Which of the crystals that contain magnesium has the wanted effective hole mass

Our goal is an effective hole mass of 2.155 mₑ, within 0.070 mₑ, among 11 crystals that contain magnesium. We run LDA in SIESTA on one candidate at a time.

For each candidate, the band gap is known from previous calculations:

\begin{tabular}{lrr}
\hline
candidate & structure & band gap (eV) \\
\hline
Mg3AsH3 & Pm-3m & 1.803 \\
MgPbF4 & P4/mmm & 3.491 \\
Mg5Se2S3 & R3m & 2.701 \\
Mg2CdC3N6 & C2/m & 2.732 \\
Mg2SiGeO6 & R3 & 4.587 \\
Mg7PbTe2Se6 & Amm2 & 1.853 \\
MgZn2CdSe4 & P3m1 & 1.064 \\
CaMg3Se4 & Pm-3m & 1.476 \\
MgZnSi2O6 & R3 & 4.964 \\
Mg5HgTe3S3 & P3m1 & 0.421 \\
Mg2PI & P3m1 & 1.187 \\
\hline
\end{tabular}

For crystals that contain magnesium, earlier results suggest that the band gap and the effective hole mass rise together: a larger band gap mostly means a larger effective hole mass. The choice of candidate follows this rule. The search begins with Mg2CdC3N6. Its effective hole mass is 0.965 mₑ. The value is below the target, so we go to a larger band gap. MgZnSi2O6, with 4.964 eV, gives 2.124 mₑ. This crystal meets the target of 2.155 mₑ within the tolerance, so we stop after two runs.